Searching chlorine-doped crystals for a crystal with a target substitution energy

Goal: a substitution energy of 1.14 eV (tolerance 0.20 eV) among 15 chlorine-doped crystals. Method: PBEsol in VASP, one candidate per run. For each candidate, the distance to the site's neighbours from earlier calculations is as follows.

```
candidate,crystal structure,defect,mean distance to neighbours (Å)
Ba2AgIO6,Fm-3m,"Cl-doped, cell of 40 atoms",1.7542
Zn3Al2S6,R3,"Cl-doped, cell of 33 atoms",2.3949
LiFeP,P4/nmm,"Cl-doped, cell of 24 atoms",2.1586
Nb4Ag2O11,R3c,"Cl-doped, cell of 34 atoms",2.5795
ZnSe,wurtzite,"Cl-doped, cell of 36 atoms",2.5707
MgSe,wurtzite,"Cl-doped, cell of 36 atoms",2.6415
YIO,–,"Cl-doped, sheet, cell of 24 atoms",2.5193
Cs6ZnSnS6,Cm,"Cl-doped, cell of 28 atoms",2.8354
TaS2,–,"Cl-doped, sheet, cell of 36 atoms",2.6568
MgZnCd3Te5,R3m,"Cl-doped, cell of 30 atoms",2.8020
Cu7AgO4,P2/m,"Cl-doped, cell of 24 atoms",2.4027
MgCr5Se8,F-43m,"Cl-doped, cell of 28 atoms",2.5372
SrTiO3,P4/mbm,"Cl-doped, cell of 30 atoms",2.3450
K2Se,I4/mmm,"Cl-doped, +1.5% biaxial strain in the (001) plane, cell of 24 atoms",3.4427
Al3GaO6,R3,"Cl-doped, cell of 40 atoms",2.2723
```

Earlier results for chlorine-doped crystals link the two properties: a larger distance to the site's neighbours mostly means a lower substitution energy. I pick the candidate accordingly.

Starting candidate: Cl-doped TaS2, result -0.48 eV.

The result is below the target. Next came Cl-doped Cu7AgO4, with a smaller distance to the site's neighbours of 2.4027 Å, which gave 1.90 eV.

The two latest results, joined by a straight line, point to a distance to the site's neighbours of roughly 2.4838 Å. I chose Cl-doped YIO, whose distance to the site's neighbours of 2.5193 Å is closest, and got 5.99 eV.

For Cl-doped YIO the value moved the wrong way, so the distance to the site's neighbours is only a rough guide. The search continued. To bring the value down, I picked Cl-doped MgSe, with a larger distance to the site's neighbours (2.6415 Å), and got 1.17 eV.

That matches the target of 1.14 eV within the tolerance, so this is the crystal I was after.